This section describes a search for the strain along [001] under uniaxial stress that brings the minimum direct gap of Zr2HfTiO8 (C222) to 3.396 eV, within a tolerance of 0.005 eV. All runs used r2SCAN in the unnamed code. The setting can take only the values -1.6, -0.8, 0, +0.8 and +1.6 %, and no other values were available for the calculations.

Starting at +0.8 %, we obtain 3.425 eV. Because the value is too high and one run gives no direction, we made a second run at -0.8 %. This yields 3.475 eV. The linear estimate based on the last two runs is about +1.73 %. At +1.6 %, the nearest setting available, the result is 3.397 eV. The result falls within the tolerance, which completes the search after three runs.

To make the procedure easier to follow, the runs described above are listed here in the order they were made.

```
strain (%)  minimum direct gap (eV)
0.8                           3.425
-0.8                          3.475
1.6                           3.397
```